We asked at which biaxial strain in the (0001) plane the effective hole mass of ZrSiC2 (P3m1) reaches 0.307 mₑ, to within 0.008 mₑ, and answered this with r2SCAN calculations in VASP. Only the settings -1.5, -0.75, 0, +0.75 and +1.5 % are accessible in these calculations.

We started at 0 %, which gives 0.341 mₑ.

Because the value is too high and one run gives no direction, we made a second run at +1.5 %. This yields 0.433 mₑ.

The linear estimate based on the last two runs is about -0.55 %. At -0.75 %, the nearest setting available, the result is 0.308 mₑ.

This is within the tolerance of the target, and the search ends here.

Each run mentioned in the text appears in the table below, arranged in the order of calculation.

| strain (%) | hole mass (mₑ) |
|---|---|
| 0 | 0.341 |
| 1.5 | 0.433 |
| -0.75 | 0.308 |